Search for a target longitudinal speed of sound among crystals of space group P2_1

The question is which of 14 crystals of space group P2_1 has a longitudinal speed of sound within 0.200 km/s of 3.921 km/s. PET-OMat-S calculations in UPET are done for one candidate at a time. The following table gives the mean nearest-neighbour distance of every candidate. These values come from earlier calculations.

| candidate | mean nearest-neighbour distance (Å) |
|---|---|
| Co2SbAsS2 | 2.34 |
| CoRuSi2 | 2.33 |
| NaBiP2Se6 | 2.36 |
| AlGaInN3 | 1.96 |
| CoIrGe2 | 2.38 |
| GaFe2P | 2.25 |
| CoPdSi2 | 2.40 |
| Pd2Sb2PI | 2.61 |
| ZnTl2Cl4 | 2.56 |
| IrRuSiGe | 2.40 |
| Al2NiPt | 2.48 |
| CrMoSi2 | 2.39 |
| RuMoGe2 | 2.48 |
| Ru2TeSe3 | 2.53 |

Earlier results for crystals of space group P2_1 show that those with a larger mean nearest-neighbour distance mostly have a lower longitudinal speed of sound. This was used to guide the choice.

1. The first calculation is for Al2NiPt and gives 5.359 km/s.
2. Too high a value calls for a larger mean nearest-neighbour distance. The next candidate, Pd2Sb2PI with 2.61 Å, gives 3.863 km/s.

Since the result agrees with 3.921 km/s, this crystal is the one that was looked for.